Picking, from silver-doped crystals, a crystal with a chosen change in volume per atom

Problem: which of 13 silver-doped crystals has a change in volume per atom of 1.249 %, within 0.100 %? The change in volume per atom is calculated for one candidate at a time with PET-OMat-S in UPET. Here are the candidates together with their distance to the site's neighbours, taken from earlier calculations.

\begin{tabular}{lrrr}
\hline
candidate & crystal structure & defect & mean distance to neighbours (Å) \\
\hline
NiSi2 & fluorite & Ag-doped, cell of 24 atoms & 2.500 \\
NaLi7O4 & P-43m & Ag-doped, cell of 48 atoms & 2.368 \\
Fe2PtRu & P4/mmm & Ag-doped, cell of 32 atoms & 2.726 \\
KMgF3 & cubic perovskite & Ag-doped, cell of 35 atoms & 2.848 \\
MnAl2FeRh4 & P4/mmm & Ag-doped, cell of 32 atoms & 2.664 \\
MgCdSn2O6 & R3 & Ag-doped, cell of 40 atoms & 2.336 \\
ThPd & Pnma & Ag-doped, cell of 32 atoms & 3.107 \\
GdPtBi & half-Heusler & Ag-doped, cell of 24 atoms & 2.997 \\
Mg14ZnGa & Amm2 & Ag-doped, cell of 32 atoms & 3.072 \\
GaInCu2Se4 & I-4 & Ag-doped, cell of 32 atoms & 2.619 \\
MgIn2 & I4/mmm & Ag-doped, cell of 27 atoms & 3.201 \\
MgTiB2O6 & R-3 & Ag-doped, cell of 40 atoms & 2.298 \\
Ni5Pd & C2/m & Ag-doped, cell of 36 atoms & 2.633 \\
\hline
\end{tabular}

For silver-doped crystals, a larger distance to the site's neighbours mostly goes with a smaller change in volume per atom, as earlier results show. We use this to choose.

1. We begin with Ag-doped ThPd and obtain 0.599 %.
2. As the value falls short of the target, the next candidate should have a smaller distance to the site's neighbours. This is Ag-doped GdPtBi, at 2.997 Å, which gives -0.113 %.
3. Contrary to expectation, Ag-doped GdPtBi takes us further from the target, a sign that distance to the site's neighbours is not all that counts. We continue searching. To bring the value up, the next candidate has a smaller distance to the site's neighbours: Ag-doped MnAl2FeRh4 (2.664 Å). It returns 0.906 %.
4. From a linear estimate, the target corresponds to a distance to the site's neighbours near 2.552 Å. The closest remaining crystal is Ag-doped NiSi2, at 2.500 Å, and its result is 1.279 %.

With this crystal the search ends after four runs.